# Adjustment of the c-axis product of resistivity and mean free path of Ni3Si (Cu3Au type) by strain along [111] under uniaxial stress

At which strain along [111] under uniaxial stress does the c-axis product of resistivity and mean free path of Ni3Si (Cu3Au type) come to 23.84 ×10⁻¹⁶ Ω m², to within 0.08 ×10⁻¹⁶ Ω m²? Calculations with PBEsol in the unnamed code are used to answer this. Calculations are available only at the following settings: -1.6, -0.8, +0.8 and +1.6 %.

The first run, at +1.6 %, gives 25.83 ×10⁻¹⁶ Ω m². At the extreme setting used first, the value was too high. This leaves only the settings on one side to be tried. The run at -0.8 % gives 23.89 ×10⁻¹⁶ Ω m². This is close enough to the target of 23.84 ×10⁻¹⁶ Ω m² to satisfy the tolerance. The search therefore ends, having required two runs.